This workflow searches 13 crystals that contain rhenium for a longitudinal speed of sound of 7.99 km/s, accepting results within 0.20 km/s. Each candidate is calculated in turn with PET-OMAD-S in UPET.

The candidates and their mean nearest-neighbour distance, as found in earlier calculations, are as follows.

```
candidate	structure	mean nearest-neighbour distance (Å)
TiRe	CsCl type	2.67
Re3MoO12	Im-3m	1.87
ReSi	P2_13	2.39
VAlRe2	F-43m	2.63
CrRe2MoO12	I4/mmm	1.84
TaVRe	Imma	2.66
Re3MoO12	P4/mmm	1.87
Re2SiGe	P2_1	2.43
NaReO4	I4_1/a	1.87
Ta2ReMoP4	Pmm2	2.45
OsRe7	P-6m2	2.72
ReTeS	F-43m	2.49
TaReMoP3	P-6	2.44
```

The search draws on a trend seen in earlier results for crystals that contain rhenium, where a larger mean nearest-neighbour distance mostly comes with a lower longitudinal speed of sound.

The first candidate is TaReMoP3, with a calculated longitudinal speed of sound of 5.84 km/s. Since the value is too low, Re3MoO12 (Im-3m) is tried next because of its smaller mean nearest-neighbour distance of 1.87 Å. Its result is 7.89 km/s. That matches the target within the tolerance, and the search stops.